Adjusting pressure to reach a set density in GaSbTeSe2 (R3m)

This search looked for the pressure that brought the density of GaSbTeSe2 (R3m) to 6.21 g/cm³, with a tolerance of 0.06 g/cm³, using rev-vdW-DF2 in VASP. The set of settings at which runs could be made was restricted to 0, 2, 4 and 8 GPa.

The first run, at 0 GPa, gave 6.10 g/cm³.
The run left the value too low. As pressure raises the density, the setting was moved to 2 GPa, and the result was 6.38 g/cm³.
No setting satisfied the tolerance. The results for the neighbouring settings 0 GPa and 2 GPa enclosed the target of 6.21 g/cm³, and the closer one was for 0 GPa, at 6.10 g/cm³. A straight line through both results crossed the target at about 0.8 GPa.